A search was made for the pressure at which the mean nearest-neighbour distance of VAl3 (I4/mmm) equals 2.6252 Å to within 0.0030 Å, using PBEsol as implemented in the unnamed code. Only the settings 0, 3, 6 and 12 GPa can be examined, as the runs are restricted to these values.

The first calculation, at 0 GPa, gives 2.6433 Å. It is known that pressure usually brings the atoms closer together. As the result so far was too high, the search continued with 6 GPa, yielding 2.6060 Å. A linear estimate based on the two most recent runs places the target near 2.9 GPa, so the next calculation is made at 3 GPa, the closest available setting. It yields 2.6238 Å. This lies within the tolerance, and the search ended there.